### Candidates from films that contain aluminium with a prescribed work function

Which of 11 films that contain aluminium has a work function of 4.380 eV within 0.040 eV? To answer this, candidates were calculated one after another using PBEsol as implemented in VASP 6.6.1. For reference, the values of mean nearest-neighbour distance obtained in earlier calculations are summarised below for all candidates.

| candidate | crystal structure | film | mean nearest-neighbour distance (Å) |
|---|---|---|---|
| AlCo2Si2(11-20) | P-3m1 | 7.8 Å | 2.2764 |
| Al2GaCo2(11-20) | P3m1 | 4.0 Å | 2.3895 |
| Al2Ga3N5(110) | – | 8 Å, Al at the surface | 1.9897 |
| TaAl2Pt(010) | Pmc2_1 | 11.3 Å | 2.6399 |
| AlGa2As2N(100) | I-4m2 | 7.5 Å | 2.1834 |
| Ti2AlGa(110) | Pmmm | 4.6 Å | 2.7105 |
| Al3Ir(11-20) | R-3m | 7.2 Å | 2.5688 |
| SrAl4(100) | I4/mmm | 8.8 Å | 2.7877 |
| AlNi(110) | CsCl type | 12.1 Å | 2.4478 |
| BaSrAl8(100) | – | 9 Å, Ba at the surface | 2.7921 |
| AlRu(110) | CsCl type | 4.2 Å | 2.5626 |

Previous results for films that contain aluminium show a general tendency for the work function to be smaller when the mean nearest-neighbour distance is larger, and candidates were chosen with this in mind.

For AlGa2As2N(100), taken first, the result is 4.756 eV. As the result exceeds the target, we turned to Al2GaCo2(11-20), whose mean nearest-neighbour distance is larger (2.3895 Å). The calculated value is 4.511 eV. A linear estimate from the two most recent results places the target near a mean nearest-neighbour distance of 2.4997 Å. The nearest remaining candidate is AlNi(110), with 2.4478 Å, which yields 4.846 eV. Contrary to the expected trend, AlNi(110) moves the result away from the target, so the mean nearest-neighbour distance cannot be the sole guide. As the result exceeds the target, we turned to Ti2AlGa(110), whose mean nearest-neighbour distance is larger (2.7105 Å). The calculated value is 4.398 eV. This is the crystal sought, identified after four runs.